Our aim was to locate the share of P replaced by Sb at which In2AsP (R3m) has a volume per atom of 29.037 Å³, allowing a deviation of 0.200 Å³, and we did this through a series of PBEsol calculations in VASP. The set of settings we were able to run comprises 0, 25, 50, 75 and 100 % and nothing else.

At 25 %, the first calculation returned 27.912 Å³. That was lower than wanted, but one run could not show which way to go, so we probed at 75 % as well and found 30.214 Å³.

Following a straight line through the previous two results, we expected to meet the target at about 49 %. The closest available setting, 50 %, gave 29.052 Å³. That is close enough to the target of 29.037 Å³, and no further runs were needed.

For reference, every run mentioned above is collected in the following table in the order it was carried out.

| share replaced (%) | volume per atom (Å³) |
|---|---|
| 25 | 27.912 |
| 75 | 30.214 |
| 50 | 29.052 |